## Crystals of space group I4_1/amd: locating a crystal with a prescribed Fermi velocity

We searched 11 crystals of space group I4_1/amd for a crystal whose Fermi velocity equals 9.26 ×10⁵ m/s to within 0.40 ×10⁵ m/s, calculating one candidate at a time with LDA in GPAW 26.7.0. The volume per atom of each candidate, known from earlier calculations, is listed below.

| candidate | volume per atom (Å³) |
|---|---|
| Si | 14.886 |
| TiAl | 15.485 |
| Al | 18.415 |
| AlAg | 15.752 |
| Ge | 17.907 |
| Bi | 31.551 |
| AlSb | 21.945 |
| In | 25.163 |
| NbAl | 16.119 |
| LiAg | 14.811 |
| Sn | 26.042 |

For crystals of space group I4_1/amd, previous results indicated that a larger volume per atom was mostly accompanied by a higher Fermi velocity. This trend was used to choose the next candidate. Starting with Al, we obtained 13.81 ×10⁵ m/s. The next candidate, LiAg, was chosen for its smaller volume per atom of 14.811 Å³, because the previous value was too high. It gave 9.01 ×10⁵ m/s. This matched the target of 9.26 ×10⁵ m/s within the tolerance, so this crystal was the one being looked for.